This page records a search for the strain along [001] under uniaxial stress at which the transverse strain of Mg5Zn2O7 (I4/mmm) comes to -0.690 %, with a tolerance of 0.070 %. All runs use PBE in VASP. We can run calculations at -2.4, -1.2, +1.2 and +2.4 % and at no other settings.

The search begins with a run at +1.2 %, giving -0.343 %. As a crystal that is stretched in one direction usually shrinks across it, and the result so far is too high, +2.4 % is tried next. It yields -0.661 %. The run at +2.4 % gives -0.661 %, which meets the target, so the search ends here after two runs.